We want the pressure that brings the minimum direct gap of GeBi3SbTe7 (P3m1) to 0.304 eV, with a tolerance of 0.007 eV. To find it, we run calculations with rev-vdW-DF2 in Quantum ESPRESSO 7.5 at several settings. Only the settings 0, 1, 2 and 4 GPa are open to us, so we work with these.

As a starting point we take 0 GPa, which gives 0.359 eV. We began at one end of the range and got a value above the target. The search can only continue in one direction now. Trying 1 GPa gives 0.302 eV. This is within the tolerance, so the search ends here.